RbPbCl3 (cubic perovskite) and its minimum direct gap: a scan of pressure

At which pressure does the minimum direct gap of RbPbCl3 (cubic perovskite) come to 3.370 eV, within 0.030 eV? Calculations with GLLB-SC, run in GPAW 26.7.0, are used to find out. The geometries come from an earlier relaxation with r2SCAN. Runs can be carried out at 0, 0.5, 1 and 2 GPa, and nowhere in between.

The search begins at 1 GPa, which gives 3.240 eV. As the result is too low and the direction is not yet known, a further run is made at 2 GPa. This gives 2.990 eV. A straight line through the last two runs reaches the target at about 0.48 GPa. The nearest available setting is 0.5 GPa, which gives 3.373 eV. This lies within the tolerance, so the search ends here.

Below is the full set of runs, listed in the order performed.

```
pressure (GPa)  minimum direct gap (eV)
1                                 3.240
2                                 2.990
0.5                               3.373
```